**Which biaxial strain in the (110) plane gives InAgPt6 (P4/mmm) the wanted in-plane stress**

Search log for InAgPt6 (P4/mmm): which biaxial strain in the (110) plane gives an in-plane stress of 5.9 GPa, with a tolerance of 0.5 GPa? Each point is an r2SCAN calculation in VASP 6.6.1. Only -2, -1, +1 and +2 % are available as settings for the runs.

A first run is made at +1 % and gives 2.8 GPa.

Result too low at this point. It is known that more stretching needs more tensile stress. Following that, +2 % was tried and gave 5.7 GPa. Close enough to 5.9 GPa. Done after two runs.